Searching crystals that contain chromium for a target formation energy

10 crystals that contain chromium are candidates. Target formation energy: −1.877 eV/atom, within 0.080 eV/atom. Each is calculated in turn with LDA in SIESTA 5.4.2.

Mean nearest-neighbour distance for each candidate, from earlier calculations:

```
candidate   structure  mean nearest-neighbour distance (Å)
CrGeTe2          Pnnm                               2.8269
VCr3Si4            R3                               2.2929
VCrTe4           P2/m                               2.6613
CrSbO3            R3c                               1.9940
MnCr3Se4         P2/m                               2.5377
NbCrTe4          P2/m                               2.6926
NbVCr2O8         Pmmm                               1.9061
Cr2In          I4/mmm                               2.4943
Cr2SiGeTe6         R3                               2.5540
Cr2Al          I4/mmm                               2.4150
```

The choice is guided by earlier results for crystals that contain chromium: where the mean nearest-neighbour distance is larger, the formation energy is mostly higher. NbVCr2O8 first: −2.642 eV/atom. That is too low, so the next candidate has a larger mean nearest-neighbour distance: CrSbO3, with 1.9940 Å. It gives −1.913 eV/atom. This is the crystal sought, found after two runs.